We search 12 crystals of space group P-6m2 for a volume per atom of 22.701 Å³ within 0.400 Å³. The volume per atom of each candidate is calculated separately with PBE+D3(BJ) in VASP. Below, each candidate is listed with its known mean atomic mass.

<table>
<tr><th>candidate</th><th>mean atomic mass (u)</th></tr>
<tr><td>NbSe2</td><td>83.6</td></tr>
<tr><td>VTlP2Br2</td><td>79.5</td></tr>
<tr><td>TaSbSe4</td><td>103.1</td></tr>
<tr><td>TaWP2Cl2</td><td>82.9</td></tr>
<tr><td>WMoS4</td><td>68.0</td></tr>
<tr><td>W3MoSe8</td><td>106.6</td></tr>
<tr><td>Ti2NbMoS8</td><td>45.1</td></tr>
<tr><td>NbMnS4</td><td>46.0</td></tr>
<tr><td>Al4B4SbAs3N4</td><td>34.6</td></tr>
<tr><td>MgPbSe2</td><td>97.4</td></tr>
<tr><td>W2MoSnS8</td><td>69.9</td></tr>
<tr><td>YPTe2Se2</td><td>88.8</td></tr>
</table>

For crystals of space group P-6m2, earlier results link the mean atomic mass to the volume per atom. Those with a higher mean atomic mass mostly have a larger volume per atom. The search makes use of this trend.

1. The first candidate is MgPbSe2, with a volume per atom of 32.664 Å³.
2. Since the value is too high, Ti2NbMoS8 is taken next for its lower mean atomic mass of 45.1 u. The result is 18.056 Å³.
3. A straight line through the last two results puts the target at a mean atomic mass of about 61.7 u. Of the remaining candidates, WMoS4 comes nearest, with 68.0 u. It gives 17.341 Å³.
4. The result for WMoS4 moved away from the target, against the rule of thumb. The mean atomic mass is therefore not all that counts. Since the value is too low, YPTe2Se2 is taken next for its higher mean atomic mass of 88.8 u. The result is 26.153 Å³.
5. The last two results, joined by a straight line, point to a mean atomic mass of about 80.7 u. VTlP2Br2 is nearest among those left (79.5 u) and gives 22.974 Å³.

The result agrees with the target of 22.701 Å³ within the tolerance. This crystal is the one looked for.